The question here is simple: which share of Cd replaced by Zn gives CdTe (zinc blende) a transverse speed of sound of 1.75 km/s, to within 0.02 km/s? We answer it step by step with PBEsol calculations in Quantum ESPRESSO. Runs are possible at 0, 25, 50, 75 and 100 %, and at no other settings in between or beyond these.

Our first calculation is at 75 %. The result is 1.89 km/s.

We are above the target, and we cannot tell from one result which way to go. A run at 50 % gives 1.76 km/s.

This is within the tolerance, so the search ends here.